# Tuning the lattice parameter a of Si3N4 (I-43d) by share of Si replaced by Al

The aim was to find the share of Si replaced by Al that brings the lattice parameter a of Si3N4 (I-43d) to 6.4507 Å, within 0.0030 Å. I calculated it with PET-OMat-S+D3(BJ) in UPET. Only the settings 0, 4.17, 8.33 and 16.67 % are open to calculation here.

The first run, at 16.67 %, gives 6.5207 Å.

The first run was at an extreme setting and gave a value that was too high. Only settings on one side of it remain, so I continued with 8.33 %, which gives 6.4873 Å.

The last step went the right way but not far enough, so I ran 4.17 %, further on. It gives 6.4683 Å.

A straight line through the two latest runs points to about 0.3 %. The nearest available setting is 0 %, where I obtained 6.4509 Å.

With this result the search is finished, after four runs in total.